I want to find which of the 11 crystals of space group I4/mmm reaches a Drude plasma energy of 3.943 eV, within 0.100 eV. To answer this I calculate one candidate at a time with r2SCAN in the unnamed code.

From earlier calculations I already have the Fermi velocity of every candidate. They are listed here.

```
candidate  mean Fermi velocity (×10⁵ m/s)
CuRuW2                               3.58
TaNi3                                4.50
LiTi2                                3.28
VNi3                                 2.91
RuMo2                                4.31
CsS2                                 1.93
YB2                                  5.35
Ta2PtRu                              5.91
NbRu2                                4.64
ScAu2                                6.04
NbNi3                                4.21
```

For crystals of space group I4/mmm, earlier results link a higher Fermi velocity to a higher Drude plasma energy in most cases. That guided which candidate I took.

Starting with YB2, I obtain a Drude plasma energy of 5.423 eV. Above the target, so next comes NbNi3, whose Fermi velocity is lower at 4.21 ×10⁵ m/s. It gives 4.255 eV. Linear estimate from the last two results: a Fermi velocity of about 3.91 ×10⁵ m/s. Nearest remaining candidate: CuRuW2, with 3.58 ×10⁵ m/s. Result: 5.343 eV. The result for CuRuW2 moved away from the target, against the rule of thumb, so Fermi velocity is not the only factor. I continue the search. Since the result is above the target, I picked a crystal with a lower Fermi velocity: VNi3, at 2.91 ×10⁵ m/s. It gives 3.913 eV. That is within tolerance of the target, so this is the crystal the search was for.